Which of the crystals of space group I4/mmm has the wanted maximum zone-centre phonon frequency without LO shift

I was looking for one among 12 crystals of space group I4/mmm with a maximum zone-centre phonon frequency without LO shift of 209.42 cm⁻¹, to within 20.00 cm⁻¹. Each candidate was calculated in turn in UPET 0.3.1 using PET-MAD-S 1.6. For each candidate, the volume per atom from earlier calculations is shown in the table.

| candidate | volume per atom (Å³) |
|---|---|
| K3Na2Br5 | 32.372 |
| Ba2HfSe4 | 31.134 |
| Al4CuW | 17.585 |
| TiGa3 | 15.444 |
| HfTi2CN2 | 10.617 |
| CuAgSn | 18.419 |
| LuNi2Si2 | 14.235 |
| Nb2VCN2 | 10.460 |
| Hf2Cu | 18.408 |
| V2Ga | 13.749 |
| Nb2W3 | 16.799 |
| TaMo2 | 16.424 |

Among crystals of space group I4/mmm, earlier results showed volume per atom and maximum zone-centre phonon frequency without LO shift mostly moving in opposite directions: a larger volume per atom usually meant a lower maximum zone-centre phonon frequency without LO shift. This guided the choice. First I calculated K3Na2Br5. Its maximum zone-centre phonon frequency without LO shift was 168.19 cm⁻¹. The result fell short, so the next pick was Ba2HfSe4, which has a smaller volume per atom (31.134 Å³). That gave 219.94 cm⁻¹. That was it: Ba2HfSe4 came out at 219.94 cm⁻¹, meeting the target of 209.42 cm⁻¹. The search took two runs.